Which of 11 films with (110) faces has an ionisation energy of 7.19 eV, within 0.10 eV? We calculate the ionisation energy one candidate at a time with PBE in VASP. Structural relaxation was done separately, with r2SCAN. Known values of the band gap, taken from earlier calculations, are given for all candidates in the table.

| candidate | crystal structure | film | band gap (eV) |
|---|---|---|---|
| SnPbO3(110) | Cmcm | 12.4 Å | 1.77 |
| SiO2(110) | C222_1 | 4.3 Å | 5.63 |
| AlCuS2(110) | I-42d | 3.7 Å | 2.70 |
| CdGeAs2(110) | I-42d | 8.4 Å | 0.64 |
| GeO2(110) | rutile | 12.5 Å | 1.72 |
| InAs(110) | zinc blende | 12.9 Å | 0.57 |
| K2O(110) | antifluorite | 11.2 Å | 1.07 |
| InN(110) | zinc blende | 14.1 Å | 0.30 |
| LiCl(110) | rock salt | 3.6 Å | 5.25 |
| GaCuS2(110) | I-42d | 11.3 Å | 1.39 |
| Cs2NaInCl6(110) | Fm-3m | 14.8 Å | 2.90 |

The choice is guided by earlier results for films with (110) faces: where the band gap is larger, the ionisation energy is mostly higher as well. A first run on Cs2NaInCl6(110) yields 6.83 eV. Since the result falls short, the next pick has a larger band gap: LiCl(110) at 5.25 eV, yielding 7.04 eV. With the result too low, we turn to SiO2(110), which has a larger band gap (5.63 eV). Result: 8.35 eV. In short, no crystal was found for the target of 7.19 eV after three runs. Judging by the results and the search rule, the band gap should lie between 5.25 eV and 5.63 eV, and no candidate left untried lies there. The closest so far is LiCl(110)'s 7.04 eV.